# Adjusting biaxial strain in the (100) plane to obtain a given strain normal to the plane for WSeS (Cm)

At which biaxial strain in the (100) plane does the strain normal to the plane of WSeS (Cm) come to 0.6 %, within 0.1 %? I settle this with PBE+D3(BJ) calculations in VASP. The protocol allows runs at -1.6, -0.8, +0.8 and +1.6 % and at no other settings.

My first calculation is at +1.6 %, with a result of −0.6 %. The result so far is too low. Since a crystal that is stretched in a plane usually gets thinner across it, I move to +0.8 %, which gives −0.3 %. I estimate the target at about −1.60 % with a straight line through the previous two runs. Running at −1.6 %, the nearest setting, I obtain 0.6 %. The result lies within the tolerance. I end the search after three runs.